At which strain along [0001] under uniaxial stress does the minimum direct gap of Se (P3_221) reach 0.77 eV, within 0.03 eV? Calculations with HSE06@PBE in GPAW 26.7.0 can answer this. The crystal structures were relaxed beforehand with a different method, PBE+D3(BJ). Runs were possible at a fixed set of settings only. These were -2, -1, 0, +1 and +2 %.

At 0 %, the calculation gives 1.06 eV. That is too high. One run does not show which way to go, so we try +1 %. It gives 0.92 eV. A straight line through the last two runs hits the target at about +2.1 %. The nearest available setting is +2 %. It gives 0.79 eV. The target is reached, and the search ends after three runs.